### Finding the biaxial strain in the (0001) plane that gives MgH2O2 (P-3m1) a chosen volume per atom

For MgH2O2 (P-3m1), we look for the biaxial strain in the (0001) plane that gives a volume per atom of 8.19 Å³ (within 0.02 Å³). Calculations with PET-OMat-S+D3(BJ) in UPET will tell us. Our choice is limited to 0, +1, +2 and +3 %. Any other setting is outside what we can compute.

Run one, at 0 %, gives 7.91 Å³. So far the value is too low. Since stretching a crystal usually gives it more volume, the search moves to +2 %. That run gives 8.18 Å³. This is close enough to the target of 8.19 Å³. We stop here.